I looked for the biaxial strain in the (0001) plane at which Ga3InSe2S2 (P3m1) has a volume per atom of 23.9 Å³, within 0.1 Å³. The runs used LDA in CP2K. Keep in mind that the settings are limited to 0, +1, +2 and +3 %.

At +3 %, the result was 24.2 Å³. We are too high at this point. It is known that stretching a crystal usually gives it more volume. That points to +1 %, which gives 23.6 Å³. A linear estimate from the last two runs puts the target near +2.0 %. I used +2 %, the closest setting available. The result was 23.9 Å³. This lies within the tolerance of the target. The search took three runs.